Among 15 crystals of three elements, a crystal with a bulk modulus of 164.1 GPa, within 8.0 GPa, was sought. Candidates were calculated one after another with MACE-MPA-0+D3(BJ) in MACE 0.3.16.

The mean nearest-neighbour distance of each candidate was known from earlier calculations and is listed in the table below.

```
candidate        mean nearest-neighbour distance (Å)
Zn4Te3Se (Pm)                                 2.5535
Zr3Ge3N8 (Imm2)                               1.9624
Cs2PtI6 (Fm-3m)                               3.0053
Zr3HfS8 (C2/c)                                2.5032
Mo2TeS3 (Imm2)                                2.4629
GaInAs2 (P-4m2)                               2.5278
GdGa3O6 (R3)                                  1.9778
HfSiO4 (Pmn2_1)                               1.8605
GeSn2Se6 (C2/m)                               2.6440
HfSeS (P3m1)                                  2.5738
CdHgS2 (Cm)                                   2.5496
Mg3Be2O5 (Imm2)                               1.7656
GaAlN2 (Pmn2_1)                               1.9092
ScInO3 (R-3c)                                 2.0714
SiGeO4 (Cmmm)                                 1.8157
```

Since earlier results for crystals of three elements had mostly paired a larger mean nearest-neighbour distance with a lower bulk modulus, this relation was used to pick the next candidate.

The first candidate was Zn4Te3Se, with a bulk modulus of 52.7 GPa.

A result that low called for a smaller mean nearest-neighbour distance. The next candidate, GdGa3O6, with a mean nearest-neighbour distance of 1.9778 Å, gave 163.7 GPa.

The result matched the target of 164.1 GPa within the tolerance, so this crystal was the one sought.